Find, among 12 crystals that contain yttrium, one with a density of 7.0 g/cm³ within 0.2 g/cm³. Each candidate is calculated in turn with PET-OMAD-S in UPET.

The candidates, with their known mean atomic mass:

| candidate | structure | mean atomic mass (u) |
|---|---|---|
| YAl3C3 | P6_3/mmc | 29 |
| YAuSn | half-Heusler | 135 |
| YTi2S4I | P4/mmm | 55 |
| YInB2N4 | Pmm2 | 35 |
| YCu2Si2 | I4/mmm | 54 |
| YSc3Al2N6 | P3m1 | 30 |
| YScGaN3 | I4mm | 41 |
| Y3Ag2Ir | P-3m1 | 112 |
| YCd4SbO4 | P4/mmm | 72 |
| YInN2 | P4/nmm | 58 |
| LuYO3 | P-3m1 | 62 |
| YScGaAu | P-43m | 100 |

Guide: in earlier results for crystals that contain yttrium, the density is mostly higher where the mean atomic mass is higher.

The first candidate is YScGaN3, with a density of 5.7 g/cm³.

Since the value is too low, LuYO3 follows, its mean atomic mass being higher at 62 u. It yields 8.1 g/cm³.

By a straight line through the last two points, the target needs a mean atomic mass near 52 u. YCu2Si2, with 54 u, is closest among the rest and yields 5.9 g/cm³.

The last two results, on a straight line, meet the target at a mean atomic mass of about 58 u. Nearest among those left: YInN2, 58 u, giving 7.1 g/cm³.

This crystal meets the tolerance and ends the search.